The question was at which biaxial strain in the (010) plane the volume per atom of W3MoSe8 (Pmm2) reaches 20.239 Å³, to within 0.050 Å³. I've tried to answer it with CHGNet 0.3.0+D3(BJ) calculations in the chgnet package. Bear in mind that the only settings available for runs are -2, -1, 0, +1 and +2 %.

Starting at −1 %, I obtained 19.760 Å³. So far the value had come out too low. As stretching a crystal usually gives it more volume, the sensible next step was 0 %, and that run gave 19.965 Å³. Drawing a straight line through the last two results gives about +1.3 % for the target. The closest setting I could use was +1 %, and there the result was 20.208 Å³. That falls within the tolerance, so no further runs were needed.